Which of 17 crystals that contain palladium has a maximum atomic spin moment of 1.912 μB, within 0.100 μB? The maximum atomic spin moment is calculated with PBE in SIESTA, one candidate at a time.

For each candidate, the density of states near the Fermi level from previous calculations is given in the table below.

```
candidate   structure  DOS within 0.2 eV of the Fermi level (states/eV per atom)
Co5PdSiGe2       Amm2                                                       0.86
Ni3Pd           Fm-3m                                                       1.63
Fe4NiPd2Pt       C2/m                                                       0.66
Fe3Co2Pd        P-3m1                                                       1.06
FeCoPd2          Pmmm                                                       1.01
MnCo2Pd          P4mm                                                       0.68
Fe2PdPt          Pmmm                                                       0.68
Mn2Pd           P-3m1                                                       0.71
NiPd          WC type                                                       2.02
Fe2CoPd        P4/mmm                                                       0.64
Fe2Pd           P-3m1                                                       1.11
CoNiPd           P3m1                                                       1.26
FeCoPd           Pmm2                                                       0.70
FePd        NiAs type                                                       0.85
Fe3Pd2         P4/mmm                                                       0.74
Co2NiPd          Cmmm                                                       1.19
FePd3            Pmmn                                                       0.60
```

As a guide, earlier data on crystals that contain palladium show that the maximum atomic spin moment is mostly smaller for those whose density of states near the Fermi level is higher.

1. The calculation for Mn2Pd, chosen first, gives a maximum atomic spin moment of 3.602 μB.
2. Since the value exceeds the target, a crystal with a higher density of states near the Fermi level is chosen next. This is CoNiPd, at 1.26 states/eV per atom, which gives 1.854 μB.

The result agrees with the target of 1.912 μB within the tolerance. The search ends with this crystal.